The share of Bi replaced by Sb giving Bi6Te3Se4S2 (P-1) a mean nearest-neighbour distance of 2.714 Å (within 0.009 Å) is sought. Each run uses HSE06+D3 in VASP 6.6.1. Runs are available only at 0, 33.3, 50, 83.3 and 100 %.

Start at 0 %. Result: 2.857 Å. Result of the first run is above the target. That run already sat at the limit of the range, so the search can only move one way. 50 % gives 2.777 Å. Estimate by straight line: 89 %. Next run at 83.3 %: 2.718 Å. This is within the tolerance around the target of 2.714 Å, so the search ends here after three runs.